### AlInAsP (P3m1): locating the biaxial strain in the (0001) plane that yields a chosen band gap

Using GLLB-SC in GPAW, runs on AlInAsP (P3m1) are made at several values of biaxial strain in the (0001) plane until the band gap comes to 2.17 eV, within 0.02 eV. The geometries were not relaxed in these calculations but taken from an earlier relaxation with PBEsol. The accessible settings are limited to -1.2, 0, +1.2 and +2.4 %, and the answer is therefore confined to these values.

At 0 %, the result was 2.24 eV. As the value is too high and the direction is not yet known, a second point was calculated at +2.4 %. The result was 1.97 eV. With the target between the values at 0 % and +2.4 %, the intermediate setting +1.2 % was tried. It gave 2.13 eV. The target of 2.17 eV is bracketed by the results for 0 % and +1.2 %, which are neighbours among the available settings. Both miss the tolerance, so no setting is accepted. The result for +1.2 % is the closest, at 2.13 eV. By linear interpolation the target would be reached at about +0.8 %.